# Finding the strain along [0001] under uniaxial stress at which TaNbN2 (P-6m2) reaches a target transverse strain

For TaNbN2 (P-6m2), the strain along [0001] under uniaxial stress is sought at which the transverse strain comes to -0.42 %, with a tolerance of 0.04 %. Each run is a PET-OMAD-S calculation in UPET 0.3.1. Calculations are available only at -2, -1, +1 and +2 %.

The initial run is made at +1 % and gives -0.22 %.

It is known that a crystal that is stretched in one direction usually shrinks across it. Given a result that is too high, the search continued with +2 %, which gave -0.42 %.

This meets the target -0.42 % within the tolerance, and no further run is needed.